### Mg5ZnO6 (C2/m): band gap controlled by share of Mg replaced by Cd

The aim was to find the share of Mg replaced by Cd for which the band gap of Mg5ZnO6 (C2/m) equals 0.498 eV within 0.200 eV. All runs used r2SCAN+D3(BJ) in VASP. Prior to these calculations, the geometries were relaxed with PBE. Calculations are available only at the following settings: 0, 40, 60 and 80 %.

The first setting, 0 %, gives a value of 4.123 eV. Since the initial calculation was performed at the extreme setting and already exceeded the target, the search could continue in one direction only. The setting 60 % was examined next and yielded 1.145 eV. A linear estimate from the last two results places the target near 73 %. At the closest available setting, 80 %, we obtain 0.470 eV. This agrees with the target of 0.498 eV within the tolerance, and the search ends after three runs.